This memo describes a search among 13 crystals that contain oxygen for one with a density of 9.55 g/cm³, within 0.20 g/cm³. Candidates are calculated one by one with SevenNet-l3i5 in SevenNet.

For all candidates, the mean atomic mass is available in advance, as given in the following table.

```
candidate    structure  mean atomic mass (u)
Ta2PbBi2O9      I4/mmm                 80.79
Rb6AlGaO6           Cm                 50.39
In2O3             R-3c                 55.53
SiGe2SnO8         Pmmm                 35.00
Ca2Ti2O5        P4/mmm                 28.43
HfTiGe2O8         Cmmm                 41.63
LuGa4In3O12         R3                 49.52
MgZn8SnO10         P-4                 41.30
Sr2ZrTiO6       P4/mmm                 41.03
SiGe2CN4O2          P1                 27.34
ZrHf3O8            P-1                 62.89
Lu2TiAlO6        Fm-3m                 52.08
AlNiBi2O6       P4/mmm                 59.96
```

Within crystals that contain oxygen, earlier results show a higher density for most of those with a higher mean atomic mass. This serves as a guide in choosing among the candidates.

The first candidate is HfTiGe2O8, whose density comes out as 6.45 g/cm³. With the result too low, a candidate with a higher mean atomic mass is selected, namely ZrHf3O8 at 62.89 u. It yields 9.17 g/cm³. Since the result falls short of the target, the next candidate should have a higher mean atomic mass. This is Ta2PbBi2O9 (80.79 u), which gives 9.60 g/cm³. This is the crystal that was sought, and the search ends.